**Finding the strain along [0001] under uniaxial stress that gives MgCdS2 (P3m1) the wanted minimum direct gap**

The question addressed here is at which strain along [0001] under uniaxial stress the minimum direct gap of MgCdS2 (P3m1) reaches 3.64 eV, within 0.01 eV, and calculations with GPAW 26.7.0 at the PBE0@PBE level are used to answer it. Structural relaxation preceded the calculations and was performed with PBEsol. It should be kept in mind that the available settings are limited to -1.5, 0, +1.5 and +3 %.

At 0 %, the initial calculation yields 3.69 eV.
This value is too high, and since a single run cannot show which direction to take, a second run is made at +3 %, giving 3.57 eV.
The last two results, joined by a straight line, point to a setting of about +1.2 %. The nearest one, +1.5 %, gives 3.64 eV.
This value is within the tolerance of the target, so no further runs were needed, and the search was complete after three runs.